Search over biaxial strain in the (11-20) plane for the target volume per atom of SnPb4SeS4 (R3m)

The question is which biaxial strain in the (11-20) plane gives SnPb4SeS4 (R3m) a volume per atom of 26.68 Å³, within 0.04 Å³. It was answered by calculations with PBE in VASP 6.6.1. Bear in mind that we can only look at -2.4, -1.6, -0.8 and 0 %, since those are the settings for which runs can be done here.

The search begins at -0.8 %, which gives 26.97 Å³. The value so far is too high. Since stretching a crystal usually gives it more volume, the next setting to try is -2.4 %, which gives 26.43 Å³. A straight-line estimate through the last two runs lands at about -1.66 %. Since -1.6 % is the nearest available setting, that was run next, giving 26.70 Å³. That meets the target within the tolerance, which ends the search after three runs.